The aim is to identify, among 8 elemental crystals, a crystal with a Fermi velocity within 0.10 ×10⁵ m/s of 4.10 ×10⁵ m/s. The Fermi velocity is obtained with AM05 in Quantum ESPRESSO for a single candidate at a time.

The table below gives, for each candidate, the volume per atom obtained in earlier calculations.

\begin{tabular}{lr}
\hline
candidate & volume per atom (Å³) \\
\hline
Mn (fcc) & 10.295 \\
Nb (bcc) & 17.458 \\
Fe (bcc) & 10.780 \\
La (fcc) & 34.558 \\
Pt (fcc) & 14.929 \\
Nb (fcc) & 18.042 \\
Pt (bcc) & 15.095 \\
Rb (bcc) & 91.408 \\
\hline
\end{tabular}

Within elemental crystals, earlier calculations show that a higher Fermi velocity mostly accompanies a larger volume per atom. Candidates are chosen with this in mind. The search begins with Pt (bcc). Its Fermi velocity is calculated to be 6.87 ×10⁵ m/s. Being too high, this result points to a crystal with a smaller volume per atom. The choice falls on Mn (10.295 Å³), which yields 4.16 ×10⁵ m/s. Since this result is within the tolerance, the crystal in question is the one looked for.